### Target volume per atom within a set of crystals of space group R3m that contain tellurium

Which of 13 crystals of space group R3m that contain tellurium has a volume per atom of 33.1 Å³, within 0.4 Å³? To answer this, candidates are calculated one after another using PET-OMat-S in UPET.

The table below lists the known mean atomic mass of each candidate.

\begin{tabular}{lr}
\hline
candidate & mean atomic mass (u) \\
\hline
LiInTe2 & 94.24 \\
CdSiTeC & 70.03 \\
TiSn3Te4S4 & 86.89 \\
MgSnTeSe & 87.40 \\
LiAlTe2 & 72.28 \\
Mg2Zn5Te6S & 83.80 \\
LiGaTe2 & 82.97 \\
CuBiTe2 & 131.93 \\
Cd4Te2SeS & 101.98 \\
Zn2TeS & 72.60 \\
GeSnTeSe & 99.48 \\
Cu3TeS3Cl & 56.23 \\
Hg5TeSe2S2 & 135.26 \\
\hline
\end{tabular}

Previous results show a tendency, within crystals of space group R3m that contain tellurium, for a higher mean atomic mass to go with a larger volume per atom. This informs the order in which candidates are examined.

Starting with CdSiTeC gives a volume per atom of 22.8 Å³. With the value below the target, a candidate with a higher mean atomic mass is needed, and CuBiTe2 (131.93 u) gives 33.4 Å³. This meets the target of 33.1 Å³ to within tolerance, and the search among the crystals ends.